At what share of Se replaced by Te does the mean nearest-neighbour distance of Ga2SeS (single layer) come to 2.4149 Å, within 0.0040 Å? To answer this, we carried out r2SCAN calculations with VASP. The setting can take only the values 0, 25, 50, 75 and 100 %, and no other values were available for the calculations.

At 50 %, the first calculation yields 2.4301 Å. This is too high, and a single run does not show in which direction to move, so a second run was made at 25 %. It gives 2.4144 Å. This value is close enough to the target of 2.4149 Å, and no further runs are needed. If one interpolates between the runs, 2.4149 Å is reached exactly at roughly 25.8 %.